Among 12 films that contain aluminium, one with an ionisation energy of 5.07 eV (tolerance 0.04 eV) is wanted. Candidates are calculated singly with PBE in Quantum ESPRESSO.

The table lists the band gap of each candidate, taken from earlier calculations.

| candidate | crystal structure | film | band gap (eV) |
|---|---|---|---|
| ScAlO3(001) | C2/m | 11.5 Å | 3.4 |
| AlN(10-10) | P6_3/mmc | 11.5 Å | 1.8 |
| AlGa2In3As3P3(10-10) | P31m | 12.3 Å | 1.0 |
| AlIn4As3P2(11-20) | R3m | 8.5 Å | 1.1 |
| HfAl2CdO6(11-20) | P-3m1 | 5.1 Å | 2.4 |
| Al4InSb5(11-20) | R3m | 8.9 Å | 0.8 |
| ScAlInN3(001) | – | 13 Å, In at the surface | 0.4 |
| Al2CO(100) | Ima2 | 7.9 Å | 0.3 |
| AlGa3BP5(100) | – | 9 Å, B at the surface | 0.9 |
| Al2Ga3Sb5(100) | I-4m2 | 8.8 Å | 0.6 |
| GaAlAs2(11-20) | R3m | 4.1 Å | 1.7 |
| Al4GaAsP4(010) | Cm | 7.9 Å | 1.3 |

For films that contain aluminium, earlier results link a larger band gap to a higher ionisation energy in most cases. This trend guides which candidate is tried next.

For Al4GaAsP4(010), the first candidate, the calculated ionisation energy is 5.60 eV. Since the value is too high, we choose Al2Ga3Sb5(100), whose band gap is smaller at 0.6 eV. The result is 4.67 eV. A straight line through the last two results puts the target at a band gap of about 0.9 eV. Of the remaining candidates, AlGa3BP5(100) comes nearest (0.9 eV) and gives 5.49 eV. From a linear estimate, the target lies at a band gap of about 0.7 eV. Among the candidates left, Al4InSb5(11-20) is closest with 0.8 eV, giving 4.81 eV. Status: no hit. The results collected so far and the search rule narrow the band gap of the wanted crystal to between 0.8 eV and 0.9 eV. None of the candidates not yet run lies inside this window. The closest value was 4.81 eV, for Al4InSb5(11-20).